We want the biaxial strain in its plane at which MoSe2 (single layer) has an electron affinity of 4.121 eV. A deviation of up to 0.030 eV is acceptable. The calculations use PBEsol in Quantum ESPRESSO 7.5. The allowed settings are 0, +1, +2 and +3 %, and no others.

A first calculation at 0 % yields 3.762 eV. A first result below the target at the outermost setting leaves only one direction open. The search therefore turns to +2 % and finds 4.063 eV.

The direction is correct. The step was too small, so we try +3 %. This gives 4.206 eV. Look at the neighbouring settings +2 % and +3 %. Their results bracket 4.121 eV. Both miss the tolerance. The best available choice is +2 %, at 4.063 eV. Interpolating linearly gives an estimate of about +2.4 %.